**Tuning the minimum direct gap of Li2S (antifluorite) through the pressure**

The aim of this part of the work was to locate the pressure for which the minimum direct gap of Li2S (antifluorite) equals 6.151 eV within a tolerance of 0.040 eV. The calculations were carried out with G0W0@PBE in ABINIT. The geometries underlying these results were relaxed with PBEsol in a preceding step. Since runs are possible only at 0, 3, 6 and 12 GPa, the answer is restricted to these values.

We began at 12 GPa, where the calculation yields 6.918 eV. With the first run at the edge of the range giving too high a value, the search could continue in one direction only, and the run at 6 GPa then gave 6.777 eV.

The direction of the last step was correct, but its size was insufficient. A run further along, at 3 GPa, gives 6.503 eV. The straight line defined by the last two results crosses the target at approximately -0.9 GPa, so the next run was made at 0 GPa, the nearest available setting. It yields 6.147 eV. This is close enough to the target of 6.151 eV to fall within the tolerance, which ended the search.